## How the strain along [0001] under uniaxial stress changes the density of Ta4NbC5 (R-3m)

In this example we search for a value of the strain along [0001] under uniaxial stress. At that value, the density of Ta4NbC5 (R-3m) should be 12.92 g/cm³, give or take 0.01 g/cm³. We use SevenNet-0 in SevenNet for every run. Only the following settings can be chosen for a run: -3, -2, -1 and 0 %.

We begin at -2 %. The first run gives 12.95 g/cm³.

The current value is too high. Here the physics helps, since stretching a crystal usually lowers its density. The next setting is therefore -1 %. It gives 12.92 g/cm³.

That is what we wanted. The target of 12.92 g/cm³ is reached within the tolerance, and the search ends after two runs.